The task was to find the biaxial strain in the (100) plane that brought the volume per atom of SiGe2Sn (Pm) to 25.466 Å³, within 0.050 Å³. Each run was a PBE calculation done in Quantum ESPRESSO. We could only run calculations at -1.5, -0.75, 0, +0.75 and +1.5 %, so we limited the search to these settings.

Our first run was at 0 %. It gave 25.727 Å³. We were too high at this stage. Since stretching a crystal usually gives it more volume, we moved to -0.75 %, on the side that should correct this. That run gave 25.458 Å³. The value lay within the tolerance, and the search was complete after two runs. An interpolation between the runs put the exact value of 25.466 Å³ at about -0.728 %.